Searching crystals that contain strontium for a crystal with the band gap I need

Here 9 crystals that contain strontium are screened for a band gap of 1.85 eV, with a tolerance of 0.20 eV, by calculating one candidate after the other with DD-RSH-CAM in VASP 6.6.1. The crystal structures were relaxed beforehand with r2SCAN.

Each candidate comes with a known mean atomic mass, listed here.

```
candidate	mean atomic mass (u)
SrCa2N2 (P-3m1)	39.2
SrO (rock salt)	51.8
BaSrO4 (Cmmm)	48.2
Ba2Na4SrCaBi4 (C2/m)	110.9
SrCa2Sb2 (P-3m1)	82.3
SrCaO2 (R-3m)	39.9
SrCa2As2 (P-3m1)	63.5
SrCa2P2 (P-3m1)	45.9
BaSrScNbO6 (R3)	45.9
```

In earlier results for crystals that contain strontium, those with a higher mean atomic mass have mostly had a smaller band gap, and this guides the choice here. SrCa2N2 was calculated first and gives a band gap of 2.80 eV. That is too high, so the next candidate should have a mean atomic mass that is higher: BaSrO4, with 48.2 u. It gives 6.31 eV. The result for BaSrO4 moved away from the target, against the rule of thumb, so the mean atomic mass is evidently not all that matters. The search continues regardless. Being too high, this calls for a candidate with a mean atomic mass that is higher. SrCa2Sb2, at 82.3 u, gives 1.87 eV. This is the crystal we were looking for, so the search stops here.